We look among 9 films with (11-20) faces for an ionisation energy of 3.9 eV, within 0.1 eV. The ionisation energy is computed for a single candidate at a time, using PBEsol in GPAW 26.7.0. Past calculations have worked out the band gap for each of these crystals. The table below collects them.

| candidate | crystal structure | film | band gap (eV) |
|---|---|---|---|
| MgZnO2(11-20) | – | 8 Å, Zn at the surface | 1.924 |
| KZnP(11-20) | P6_3/mmc | 4.0 Å | 1.422 |
| Cd2TeSe(11-20) | P3m1 | 6.7 Å | 1.707 |
| SiSn3(11-20) | P3m1 | 6.6 Å, H-capped | 1.637 |
| MgZnCd2S4(11-20) | P3m1 | 10.0 Å | 2.055 |
| Sr2SO(11-20) | R-3m | 5.9 Å | 1.570 |
| Mg3HgTe3S(11-20) | P3m1 | 8.9 Å | 1.737 |
| Al2SbP(11-20) | R3m | 4.1 Å | 1.811 |
| Ga2AsN(11-20) | P3m1 | 5.4 Å | 0.556 |

For films with (11-20) faces, earlier results point one way. When the band gap is larger, the ionisation energy is mostly higher too. That helps decide which candidate to try.

For KZnP(11-20), the first candidate, the ionisation energy is 3.2 eV. To bring the value up, we need a larger band gap. Mg3HgTe3S(11-20) has 1.737 eV and gives 5.5 eV. A straight line through the last two results puts the target at a band gap of about 1.518 eV. Of the crystals left, Sr2SO(11-20) comes closest, at 1.570 eV. It gives 3.9 eV. The result is within the tolerance of the target value. This crystal is the answer.